The task is to find the biaxial strain in its plane that brings the film height of SnSe2 (single layer) to 3.230 Å, within 0.006 Å. Each run is a calculation with PBE in VASP. The allowed settings are -1.5, 0, +1.5 and +3 %, and no others.

A first calculation at 0 % yields 3.191 Å. The result is below the target. To learn which way the value moves, we run at +3 %. This gives 3.114 Å.

We draw a straight line through the last two results. It meets the target near -1.5 %. We run at -1.5 %, the closest setting, and get 3.228 Å. At -1.5 % we obtain 3.228 Å. This lies within the tolerance, so the answer is -1.5 %. The search used three runs.